This search looks for the share of Al replaced by In that brings the maximum zone-centre vibration frequency of ScAl3O6 (R3) to 681.24 cm⁻¹ within 6.00 cm⁻¹. All runs use MACE-MPA-0+D3(BJ) in MACE. Only the settings 0, 33.3, 66.7 and 100 % were available for the runs.

With the setting at 66.7 %, the first result is 647.57 cm⁻¹.

This is too low, and one run does not show which way to go, so a second run is made at 100 %. It gives 600.39 cm⁻¹.

A straight line through the last two runs reaches the target at about 43 %. The nearest available setting is 33.3 %, which gives 681.45 cm⁻¹.

Here the target of 681.24 cm⁻¹ is met within the tolerance, after three runs in total.

All runs described above are listed below in the order in which they were made.

| share replaced (%) | max. vibration at Γ (cm⁻¹) |
|---|---|
| 66.7 | 647.57 |
| 100 | 600.39 |
| 33.3 | 681.45 |